The question for Sb (Pm-3m) is at which pressure its Fermi velocity reaches 16.066 ×10⁵ m/s, within 0.020 ×10⁵ m/s. I am answering it with PBE calculations in ABINIT. My runs are restricted to 0, 1, 2 and 3 GPa.

At 0 GPa I get 15.798 ×10⁵ m/s.

First run: extreme setting, value too low. Remaining settings lie on one side. Run at 2 GPa gives 16.061 ×10⁵ m/s.

With that, the target of 16.066 ×10⁵ m/s is met within the tolerance, after two runs in total.